Control of lattice parameter c in ZnCu3 (P-6m2) by share of Cu replaced by Au

We determine, with PET-OMAD-S calculations in UPET, the share of Cu replaced by Au that brings the lattice parameter c of ZnCu3 (P-6m2) to 8.7442 Å within 0.0300 Å. Calculations are available only at 0, 22.2, 44.4, 77.8 and 100 %.

The first run, at 100 %, gives 8.9286 Å. With the extreme setting already giving too high a value, only settings in one direction are left to test. Next is 44.4 %, with a result of 8.5895 Å. The last two runs, joined by a straight line, point to about 70 %. At 77.8 %, the nearest available setting, the result is 8.7489 Å. This meets the target of 8.7442 Å within the tolerance, and no further runs are needed.